To find which of 10 crystals of space group I2_12_12_1 reaches a formation energy of -0.55 eV/atom (within 0.06 eV/atom), I ran PBE in CP2K on one candidate after another.

The table below gives the known mean atomic mass of each candidate.

```
candidate	mean atomic mass (u)
ZrHfSiN4	51
GaCuAsCl	61
LaTiNO2	47
In4AsP3	78
GaAuAsCl	94
InAgSeO	79
Al4AsP3	34
LaTiS2N	53
HfSiGeN4	48
ZnGeAsP	61
```

In earlier results for crystals of space group I2_12_12_1, the ones with a higher mean atomic mass mostly had a higher formation energy, which is what I used here.

1. For LaTiNO2, my first candidate, the formation energy is -2.69 eV/atom.
2. That is too low. The next candidate has a higher mean atomic mass. It is GaAuAsCl, at 94 u, and it gives -0.31 eV/atom.
3. With the value too high, the next candidate is InAgSeO, with a lower mean atomic mass (79 u). It yields -0.57 eV/atom.

This is the one, and the search ends here.